Al4PN3 (Pm): adjusting the share of Al replaced by Ga to obtain a set lattice parameter a

For Al4PN3 (Pm), the share of Al replaced by Ga was varied to bring the lattice parameter a to 5.4544 Å, within 0.0100 Å. Each run was an r2SCAN calculation in VASP 6.6.1. Because runs were possible at 0, 25, 50, 75 and 100 % only, the search was restricted to this set of settings.

The first run, at 50 %, gave 5.3933 Å. The value was below the target. Since one run could not show the direction, a second run was made at 75 %, which gave 5.4526 Å. This result was close enough to the target of 5.4544 Å, and the search was stopped after two runs.